For CuAgSn (I4mm), I searched for the pressure that gives a lattice parameter a of 3.56 Å within 0.01 Å, using PBE in SIESTA. Only 0, 4, 8 and 16 GPa can be run, and nothing in between.

I began at 8 GPa and got 3.45 Å. Current result: too low. Pressure usually shortens the lattice parameters, so the correction points one way, and 4 GPa is the next run. It gives 3.50 Å. A straight line through the last two runs hits the target at about -0.8 GPa. The nearest available setting is 0 GPa, which gives 3.56 Å. That is within the tolerance of the target, so the search stops here after three runs.

All runs described above, in the order they were made:

\begin{tabular}{lr}
\hline
pressure (GPa) & a (Å) \\
\hline
8 & 3.45 \\
4 & 3.50 \\
0 & 3.56 \\
\hline
\end{tabular}